# NbMo (Cmmm): adjusting shear strain between [010] and [100] to obtain a required Fermi velocity

This brief records a search for the shear strain between [010] and [100] that brings the Fermi velocity of NbMo (Cmmm) to 7.839 ×10⁵ m/s, to within 0.004 ×10⁵ m/s, using PBEsol as implemented in GPAW. Results can be obtained at 0, +0.75, +1.5 and +2.25 %. Intermediate or additional settings are not available.

A first calculation is made at +0.75 %, with the result 7.871 ×10⁵ m/s. Being too high, the result calls for a second run to establish the direction. At +1.5 %, the value is 7.841 ×10⁵ m/s. The target is thereby reached within the tolerance, which ends the search after a total of two runs.